At which pressure does the mean nearest-neighbour distance of NiCl2 (R-3m) come to 2.3697 Å, within 0.0020 Å? Calculations with PBE+D3(BJ) in VASP 6.6.1 answer this. Runs are possible at 0, 1.5, 3 and 4.5 GPa only.

The initial setting is 0 GPa, and the result is 2.3835 Å.
The current value is too high. It is known that pressure usually brings the atoms closer together. This points the search to 1.5 GPa, and the run there gives 2.3704 Å.
This lies within the tolerance, so the search stops here.